**Search over biaxial strain in the (111) plane for a wanted volume per atom of CuPd (CsCl type)**

Which biaxial strain in the (111) plane gives CuPd (CsCl type) a volume per atom of 12.728 Å³ within 0.010 Å³? Runs with PET-OMAD-S in UPET answer this. Only the settings -1.5, -1, -0.5 and 0 % are available for runs.

At 0 % the value is 12.985 Å³. Current value: too high. Because stretching a crystal usually gives it more volume, the search moves to -1 % and obtains 12.813 Å³. The last two runs, joined by a straight line, put the target near -1.49 %. At -1.5 %, the closest setting available: 12.732 Å³. The search is complete after three runs, as this result lies within tolerance.